This section seeks, among 11 crystals that contain silicon, one whose elastic constant C33 is 355.13 GPa within 8.00 GPa. Each candidate is calculated in turn with SevenNet-l3i5 in SevenNet 0.13.0. For each candidate, the volume per atom is already known from earlier calculations and is given in the following table.

```
candidate    structure  volume per atom (Å³)
Mg4TiSiO8         P3m1                 11.21
ZrSiC2            P3m1                 13.56
Sc2CuSiN4        P-6m2                 11.43
Si3Ge5Sn2        I-4m2                 24.59
Ni3PdPt2Si6       P4mm                 13.10
MgCu2SiO4        P-3m1                 10.87
CoNiIrSi6         I4mm                 13.84
Sc2MnFeSi2       P-4m2                 16.05
Co2NiIrSi8         R3m                 13.56
TaSi7Ge4C4        P3m1                 15.12
CoPtSi4           R-3m                 14.23
```

Earlier results for crystals that contain silicon show that those with a larger volume per atom mostly have a lower elastic constant C33. This guides the choice among the candidates.

Starting with CoPtSi4, the calculation gives 210.86 GPa. With the value too low, MgCu2SiO4 follows, having a smaller volume per atom of 10.87 Å³. It gives 356.00 GPa. Since the result is close enough to the target of 355.13 GPa, this is the crystal sought, found after two runs.